Which of 11 crystals that contain gallium has a minimum direct gap of 0.4 eV, within 0.1 eV? The minimum direct gap is calculated for one candidate at a time with PBE+D3 in ABINIT. Geometries come from an earlier relaxation with PBE.

Below, each candidate appears with its known mean atomic mass.

```
candidate     structure  mean atomic mass (u)
Ga2CS              P3m1                 45.88
AlGaIn2O6         P-6m2                 42.23
Al2GaN3            P3m1                 27.62
AlGaIn2P4            Pm                 56.28
Ga3InP4            P3m1                 55.99
Ga3InN4            P3m1                 47.50
GaAgO2         P6_3/mmc                 52.40
AlGaIn2As2P2         Pm                 67.27
GaAlP2              R3m                 39.66
AlGa3O6              Cm                 33.21
AlGaIn2N4            Pm                 47.80
```

For crystals that contain gallium, earlier results point to a trend: a higher mean atomic mass mostly comes with a smaller minimum direct gap. The choice of candidates follows it.

First comes Ga3InN4, whose minimum direct gap comes out as 0.6 eV.

For GaAgO2, chosen for its higher mean atomic mass of 52.40 u after a result that was too high, the calculation gives 1.6 eV.

The result for GaAgO2 moved away from the target, against the rule of thumb, so the mean atomic mass is not all that counts. The search continues. Since the result is too high, the next candidate has a higher mean atomic mass. AlGaIn2As2P2, with 67.27 u, gives 0.4 eV.

With this crystal found, the search is complete after three runs.